## Screening crystals of space group C2 for effective electron mass

Among 12 crystals of space group C2, one with an effective electron mass of 0.775 mₑ, to within 0.020 mₑ, is sought. Each candidate is calculated in turn with PBE in CP2K. Structures used here come from an earlier relaxation with PBEsol. Earlier calculations provide the minimum direct gap of all candidates. They are listed here.

```
candidate	minimum direct gap (eV)
Al2In2S5O	0.765
Si3GeO8	4.852
Zn2Al3InSe8	1.801
Si3Ge3N8	3.136
HfSi3O8	5.454
ZnIn4CdSe8	0.855
Si3SnO8	3.638
Al3InCd2Se8	1.746
ScInSi2O7	3.639
LiAl4Cu3O8	1.361
Hf3Si3N8	1.841
ZrSi2GeO8	4.592
```

The choice among crystals of space group C2 is guided by earlier results. Within crystals of space group C2, a larger minimum direct gap mostly comes with a larger effective electron mass. LiAl4Cu3O8 comes first and gives an effective electron mass of 0.635 mₑ. The result falls short of the target. Hf3Si3N8, whose minimum direct gap is larger at 1.841 eV, follows and gives 0.627 mₑ. Hf3Si3N8 goes against the rule of thumb and moves away from the target. Other factors than the minimum direct gap play a part, and the search goes on. With the value too low, the next candidate is Si3SnO8, with a larger minimum direct gap (3.638 eV). It yields 0.770 mₑ. This crystal meets the target of 0.775 mₑ, so the search stops here.